For TiRe2Mo (Heusler), we searched for the biaxial strain in the (110) plane that brings the mean nearest-neighbour distance to 2.6499 Å, allowing a deviation of 0.0040 Å, using PET-OMat-S as implemented in UPET. Runs are available at -3, -2, -1 and 0 % and at no other settings.

The first run, at −3 %, gives 2.6254 Å.

The value so far is too low. Since stretching a crystal usually moves its atoms apart, the next run moved to −1 %, which gave 2.6796 Å.

A straight line through the last two runs reaches the target at about −2.1 %. The nearest available setting is −2 %, which gives 2.6526 Å.

The value 2.6526 Å at −2 % is close enough to 2.6499 Å, which completes the search in three runs.